Adjusting the pressure until PbZrO3 (cubic perovskite) has the required lattice parameter a

Which pressure puts the lattice parameter a of PbZrO3 (cubic perovskite) at 4.155 Å, within 0.003 Å? Calculations with PBE in SIESTA 5.4.2 settle it. Runs are only available at 0, 2, 4, 6 and 8 GPa.

The first run, at 0 GPa, gives 4.191 Å. So far the result is too high. Because pressure usually shortens the lattice parameters, the setting moves to 2 GPa, which gives 4.174 Å. A linear estimate from the last two runs points to about 4.2 GPa, so I ran the nearest setting, 4 GPa: 4.157 Å. This is within the tolerance, and the search is done.